Search over biaxial strain in the (001) plane for a target density in VNi2Pd3SiGe2 (Pm)

The aim is to find the biaxial strain in the (001) plane that brings the density of VNi2Pd3SiGe2 (Pm) to 8.94 g/cm³, within 0.01 g/cm³. We answer this with PBEsol in VASP 6.6.1. The available settings are limited to -2.4, -1.2, 0, +1.2 and +2.4 %.

A first run at 0 % gives a value of 9.01 g/cm³. We know that stretching a crystal usually lowers its density. As the present value is too high, the search continues with +1.2 % and obtains 8.96 g/cm³. The direction is right but the step too small, so the next run uses +2.4 % and gives 8.94 g/cm³. This value is within the tolerance, which ends the search.

All runs from the procedure above appear in the following table in the order we carried them out.

```
strain (%)  density (g/cm³)
0                      9.01
1.2                    8.96
2.4                    8.94
```